Screening of crystals that contain hafnium for a target Young's modulus

Among 15 crystals that contain hafnium, the aim was to find one with a Young's modulus of 367.37 GPa, within 10.00 GPa. Each candidate was calculated separately with PET-OMat-S in UPET 0.3.1.

For each candidate, the volume per atom was known from earlier calculations. The values were as follows.

| candidate | structure | volume per atom (Å³) |
|---|---|---|
| HfAlWC | P-6m2 | 14.8 |
| Hf3TaSi8 | C222 | 15.8 |
| HfTa2C3 | I4/mmm | 11.6 |
| HfNbSi2 | Pmmm | 16.8 |
| Zr3HfNb2C3N3 | Pm | 12.0 |
| Hf2Ag | Cmmm | 20.3 |
| HfTa4NbC6 | Cmmm | 11.4 |
| HfAl2W3C2 | P3m1 | 14.1 |
| ZrHfNi2Si4 | Pm | 14.3 |
| HfCu | CsCl type | 16.9 |
| HfTaW2Si4 | Pm | 15.3 |
| Li2HfWO6 | R3 | 11.0 |
| HfMnNi2O6 | R3 | 10.7 |
| ZrHf4N5 | Immm | 11.7 |
| BaHfBiSb | R3m | 33.5 |

Earlier results for crystals that contain hafnium showed that those with a larger volume per atom mostly had a lower Young's modulus, and this was used to guide the choice of candidates. For the first candidate, HfTa4NbC6, the Young's modulus was 447.51 GPa. This was too high, so a crystal with a larger volume per atom was chosen next: HfAlWC, whose volume per atom was 14.8 Å³. It gave 257.57 GPa. From a straight line through the last two results, the target corresponded to a volume per atom of about 12.8 Å³. Among the candidates left, Zr3HfNb2C3N3 was nearest at 12.0 Å³. Its result was 371.75 GPa. The result was within the tolerance, so this crystal was the one looked for.